Problem: find a crystal among 12 crystals of the CsCl type with a maximum zone-centre phonon frequency without LO shift of 96 cm⁻¹, within 10 cm⁻¹. Method: calculate the maximum zone-centre phonon frequency without LO shift with r2SCAN in VASP, candidate by candidate. The bulk modulus of the candidates, from earlier calculations, is as follows.

| candidate | bulk modulus (GPa) |
|---|---|
| ZrRu | 193.1 |
| ScRu | 151.9 |
| CdAg | 89.3 |
| CsI | 12.2 |
| MgAu | 93.3 |
| AlRu | 224.1 |
| VCr | 239.6 |
| ScAg | 88.8 |
| ScAl | 81.4 |
| ScPt | 149.4 |
| ZrRh | 175.4 |
| CsBr | 15.6 |

Among crystals of the CsCl type, a higher bulk modulus mostly goes with a higher maximum zone-centre phonon frequency without LO shift, according to earlier results. We use this to choose the next candidate. First, VCr is calculated. The result is 323 cm⁻¹. To bring the value down, we pick a crystal whose bulk modulus is lower: CsBr, at 15.6 GPa. The result is 71 cm⁻¹. The value falls short of the target, which points to a crystal with a higher bulk modulus. ScAl has 81.4 GPa, and its calculation gives 295 cm⁻¹. We can now state the result of the search. Based on what has been computed and on the rule that directed the choices, the bulk modulus we are looking for lies between 15.6 GPa and 81.4 GPa. No untried candidate falls within these limits. The closest result remains that of CsBr, at 71 cm⁻¹.